For GaN (zinc blende), a minimum direct gap of 2.64 eV is wanted, with a tolerance of 0.02 eV. The biaxial strain in the (001) plane is changed from run to run, and the minimum direct gap is calculated each time with HSE06@PBE in GPAW 26.7.0. The structures were not relaxed in these calculations. They had already been relaxed with PBEsol. Calculations can be run only at the following settings: 0, +1, +2 and +3 %.

At 0 %, the first run gives 3.02 eV.

The search was started at an extreme setting, and the result came out too high. Only one direction is left open. With +1 %, the next run yields 2.88 eV.

By a linear estimate through the last two points, about +2.7 % would be needed. The run is therefore made at +3 %, the nearest available setting, and gives 2.64 eV.

The result is close enough to the target, 2.64 eV, and no further runs are needed. In total, three runs were made.